Calculations with LDA in VASP are used to determine the strain along [110] under uniaxial stress at which AlNi (CsCl type) has a volume per atom of 11.530 Å³, to within 0.010 Å³. Calculations are available only at the following settings: -2, -1, 0, +1 and +2 %.

We begin at -1 %, where the calculation yields 11.361 Å³. The current value is too low, and the physics offers a clear guide here: stretching a crystal usually gives it more volume. Following this, the search turns to 0 %, where the value is 11.413 Å³. A linear estimate from the last two results places the target near +2.2 %. We therefore run at +2 %, the closest available setting, and obtain 11.531 Å³. This meets the target of 11.530 Å³ within the tolerance, which concludes the search after three runs.

For reference, all of these runs are collected in the following table in the order they were made.

```
strain (%)  volume per atom (Å³)
-1                        11.361
0                         11.413
2                         11.531
```